Using SevenNet-l3i5 in SevenNet 0.13.0, candidates from 17 crystals of space group P6_3/mmc are calculated one after the other until one has a mean nearest-neighbour distance within 0.04 Å of 2.88 Å.

The mean atomic mass of each candidate is already known and is listed below.

| candidate | mean atomic mass (u) |
|---|---|
| Ta3SiC2 | 99.2 |
| LaAlAu | 121.0 |
| Ti2InN | 56.1 |
| AlN | 20.5 |
| MnPtGe | 107.5 |
| LuGaO3 | 58.5 |
| Na3P | 25.0 |
| GaInO3 | 46.5 |
| Ta2Al3Rh | 91.0 |
| HfMo2N3 | 68.7 |
| Cr2GaC | 46.4 |
| Zr4AlN3 | 54.2 |
| AlInO3 | 38.0 |
| Ni3Sn | 73.7 |
| BaTaO3 | 73.3 |
| CoRu2 | 87.0 |
| InNi2 | 77.4 |

Within crystals of space group P6_3/mmc, earlier results mostly pair a higher mean atomic mass with a larger mean nearest-neighbour distance. The selection follows this. First candidate: BaTaO3, with a mean nearest-neighbour distance of 2.25 Å. The result lies below the target, so the search moves to a higher mean atomic mass. LaAlAu, at 121.0 u, gives 2.88 Å. Close enough to 2.88 Å. This crystal is the one, found after two runs.